The task is to determine the strain along [0001] under uniaxial stress that brings the minimum direct gap of Mg3GaInO6 (R3m) to 2.08 eV within 0.01 eV. All runs use PBEsol in VASP. The set of permitted settings is -4.5, -3, -1.5 and 0 %. Runs outside this set are not possible.

The first run, at -1.5 %, gives 2.21 eV. The result is above the target. A second run at 0 % is needed to see which way to go, and it gives 2.23 eV.

Since the last step moved away from the target, the next setting is -3 %, on the other side. The result is 2.16 eV. Continuing in the same direction, the run at -4.5 % gives 2.08 eV. This is within tolerance of the target, and the search ends.